## Finding the pressure at which SrHfO3 (R3m) reached a chosen minimum direct gap

Our goal was a minimum direct gap of 4.06 eV, within 0.01 eV, for SrHfO3 (R3m). The question was which pressure gave this, and we found out by calculation with PBEsol in Quantum ESPRESSO. We could only run calculations at 0, 5, 10 and 20 GPa, so we limited the search to these settings.

Our first run was at 0 GPa. It gave 4.19 eV. We had started at one end of the range, and the result there was already too high. Because no setting lay further out on that side, the search could only continue in the other direction. The next run used 5 GPa and returned 4.15 eV. From the last two points, a straight line gave about 16.3 GPa for the target. The nearest available setting was 20 GPa. It gave 4.06 eV. This was within the tolerance, so the search stopped here.

For reference, every run from the steps above is collected here in the order it was carried out.

| pressure (GPa) | minimum direct gap (eV) |
|---|---|
| 0 | 4.19 |
| 5 | 4.15 |
| 20 | 4.06 |